### Finding the pressure that gives Ta3SbO10 (P4mm) the band gap we want

We want to find the pressure at which Ta3SbO10 (P4mm) has a band gap of 1.788 eV, give or take 0.020 eV. To get there, we run PBEsol in Quantum ESPRESSO 7.5. The runs are limited to 0, 3, 6 and 9 GPa, with nothing in between.

The first run, at 0 GPa, gives 1.416 eV. Here the first run already used the outermost setting and landed too low. With only one side left to try, we take 3 GPa, and the result is 1.584 eV. The linear estimate from the last two runs puts the target at about 6.6 GPa. At 6 GPa, the nearest option, we get 1.711 eV. A straight line through the last two runs hits the target at about 7.8 GPa. The nearest setting we can use is 9 GPa, which gives 1.781 eV. So we're within the tolerance, and that ends the search.